# Searching crystals that contain strontium for a target elastic constant C11

The aim is to find, among 11 crystals that contain strontium, one with an elastic constant C11 of 73.8 GPa to within 10.0 GPa. Each candidate was calculated in turn with PBEsol in VASP. For each candidate, the volume per atom from earlier calculations is as follows:

| candidate | structure | volume per atom (Å³) |
|---|---|---|
| Sr2CaTe3 | P-3m1 | 34.49 |
| SrCaSn2O6 | P4/mmm | 13.22 |
| SrZn5 | P6/mmm | 17.80 |
| SrPd2As2 | I4/mmm | 19.44 |
| Sr2TiGeO6 | Fm-3m | 11.40 |
| BaSrBiCl | P4/mmm | 36.87 |
| Sr3ZrTi2O9 | P-3m1 | 12.55 |
| Sr2ZrPbO6 | Fm-3m | 14.56 |
| NaSrP | half-Heusler | 28.34 |
| SrAl2 | cubic Laves | 23.00 |
| CsSrBr3 | cubic perovskite | 41.14 |

For crystals that contain strontium, earlier results show that a larger volume per atom mostly goes with a lower elastic constant C11. The choice of candidate follows this.

The first candidate is SrZn5, with an elastic constant C11 of 97.0 GPa. Above the target, hence a larger volume per atom: SrAl2, with 23.00 Å³, gives 101.5 GPa. For SrAl2 the value went the wrong way despite the rule of thumb, which shows that the volume per atom does not decide everything. We carried on. Since the value is too high, we choose NaSrP, with a larger volume per atom of 28.34 Å³, and obtain 68.9 GPa. This meets the target of 73.8 GPa, so it is the crystal in question.